We search among 14 crystals of three elements for one whose maximum zone-centre phonon frequency without LO shift equals 344.00 cm⁻¹ to within 20.00 cm⁻¹. Each candidate is calculated in turn, using PET-OMat-S in UPET 0.3.1. Each candidate's bulk modulus is available from earlier calculations, and the table that follows sets these values side by side.

\begin{tabular}{lrr}
\hline
candidate & structure & bulk modulus (GPa) \\
\hline
VWGe4 & Pmc2\_1 & 144 \\
CoRu3Si8 & R-3m & 166 \\
CrMo2N3 & Cmc2\_1 & 291 \\
NiRuSi2 & P4/mmm & 208 \\
YNbC2 & R-3m & 195 \\
Co2IrRu & C2/m & 208 \\
NiRuGe2 & Pmn2\_1 & 156 \\
CdSnTe3 & R3m & 42 \\
Mg10ZnPb & P-62m & 34 \\
Co3Pd2Pt2 & I4/mmm & 192 \\
Ti2PN & R-3m & 191 \\
GdMgFe4 & F-43m & 58 \\
TiCu2Ag & I-4m2 & 126 \\
AlBO3 & R-3c & 200 \\
\hline
\end{tabular}

For crystals of three elements, earlier results suggest that the bulk modulus and the maximum zone-centre phonon frequency without LO shift tend to rise together: a higher bulk modulus mostly comes with a higher maximum zone-centre phonon frequency without LO shift. This guides the choice of candidates.

For the first candidate, YNbC2, the maximum zone-centre phonon frequency without LO shift is found to be 646.13 cm⁻¹. That result is too high, so a crystal with a lower bulk modulus comes next: TiCu2Ag, whose bulk modulus is 126 GPa. It gives 242.67 cm⁻¹. A straight line through the last two results puts the target at a bulk modulus of about 143 GPa. Of the candidates left, VWGe4 comes nearest, at 144 GPa, and it gives 322.65 cm⁻¹. Drawing a straight line through the two latest results, we expect the target near a bulk modulus of 149 GPa. The closest remaining candidate is NiRuGe2 (156 GPa), which yields 289.63 cm⁻¹. The result for NiRuGe2 moved away from the target, against the rule of thumb, so the bulk modulus is clearly not all that counts. The search continues nonetheless. Because the last value is too low, the next candidate should have a higher bulk modulus. Ti2PN, at 191 GPa, is chosen and yields 503.12 cm⁻¹. A linear estimate from the last two results places the target at a bulk modulus of roughly 165 GPa. Among those left, CoRu3Si8, with 166 GPa, is nearest, and its result is 336.87 cm⁻¹. This crystal is therefore the one the search was looking for.